We searched 14 crystals that contain cadmium for a minimum direct gap of 5.825 eV within 0.200 eV, running HSE06 in VASP on one candidate at a time. The geometries used here came from an earlier relaxation with PBE.

Each candidate's mean atomic mass, known beforehand, is listed here.

```
candidate          mean atomic mass (u)
CdHg3SeS3 (Amm2)                 111.17
CdO (zinc blende)                 64.20
HfZnCdGeO6 (R3)                   52.49
ZnCdHg3Te4Se (Cm)                136.89
Cd2HgTe3 (I-4m2)                 134.70
Zn2Cd2TeS3 (P3m1)                 72.42
KScCd2F8 (Cm)                     38.40
Cd8Te3Se4S (P3m1)                101.88
ZnCd2Te3 (I-4m2)                 112.17
RbKCd2F6 (Fm-3m)                  46.34
Cd2PbSe3 (P-3m1)                 111.49
CdZnS2 (P-4m2)                    60.48
HfCd2O4 (Pbam)                    66.76
CdHgTeSe (R3m)                   129.89
```

For crystals that contain cadmium, a higher mean atomic mass had mostly come with a smaller minimum direct gap in earlier results, so the search followed that trend.

For the first candidate, ZnCdHg3Te4Se, the minimum direct gap came out as 0.369 eV.

Since the result was too low, we chose KScCd2F8, with a lower mean atomic mass of 38.40 u. It gave 5.713 eV.

This was the crystal the search had been looking for, found after two runs.